**Choice of pressure for a target density of Al5CoRh4 (P4/m)**

For Al5CoRh4 (P4/m), the pressure giving a density of 8.054 g/cm³ (within 0.030 g/cm³) is determined by PBEsol calculations in Quantum ESPRESSO 7.5. Results can be obtained for 0, 5, 10 and 20 GPa, but not for intermediate or other settings.

Starting at 0 GPa, the result is 7.870 g/cm³. Because pressure raises the density, a value that is too low points to the next setting, 10 GPa. It gives 8.218 g/cm³.

The last two runs, joined by a straight line, point to about 5.3 GPa. The nearest setting, 5 GPa, gives 8.050 g/cm³. This lies within the tolerance, and the search is complete.